Candidates among crystals of space group R3 for a set band gap

The search covers 10 crystals of space group R3. The goal is a band gap within 0.10 eV of 3.47 eV, computed with LAK in VASP for one candidate after another. The calculations start from structures that had already been relaxed with PBEsol. The candidates and their known mean atomic masses:

| candidate | mean atomic mass (u) |
|---|---|
| InAu4Sb | 170.74 |
| Al3BiO6 | 38.59 |
| MgZn5S6 | 45.30 |
| Li2NbBiO6 | 41.18 |
| MnFeBi2O6 | 62.47 |
| NbCr2AlTe6 | 98.95 |
| NbCr2AlSe6 | 69.77 |
| NbCr2AlS6 | 41.62 |
| NaLiNb2O6 | 31.17 |
| Ni3TeO6 | 39.97 |

Earlier calculations on crystals of space group R3 show mean atomic masses and band gaps mostly moving in opposite directions: a higher mean atomic mass tends to come with a smaller band gap. The search relies on this. We begin with MnFeBi2O6. Its band gap comes out as 0.00 eV. To raise the value, the next choice has a lower mean atomic mass: NaLiNb2O6, with 31.17 u, giving 4.61 eV. Drawing a straight line through the last two points gives a mean atomic mass of about 38.91 u for the target. Al3BiO6, with 38.59 u, is the nearest remaining candidate and gives 3.40 eV. This crystal is the one that was looked for, so the search ends after three runs.